We look for the biaxial strain in the (0001) plane that brings the minimum direct gap of Si9SnC2 (P3) to 1.089 eV, with a tolerance of 0.006 eV, using PBEsol calculations in SIESTA. Each crystal structure was first relaxed with PBE, and the calculations were then performed on the relaxed structures. Calculations are possible at -2, -1, 0, +1 and +2 %, but not at any setting in between.

We start at -2 %, which gives 0.954 eV. At the extreme setting the value is too low. With no setting further out to try, the search has to continue on the opposite side, and -1 % is the next candidate. Its result is 1.069 eV. Not far enough yet, so the next run goes further, to 0 %. The result is 1.072 eV. That moved the value the right way, though not far enough. Going further, to +2 %, gives 1.113 eV. A linear estimate from the last two runs puts the target at about +0.8 %. The nearest setting we can use is +1 %, giving 1.087 eV. This is within the tolerance, so the search stops here.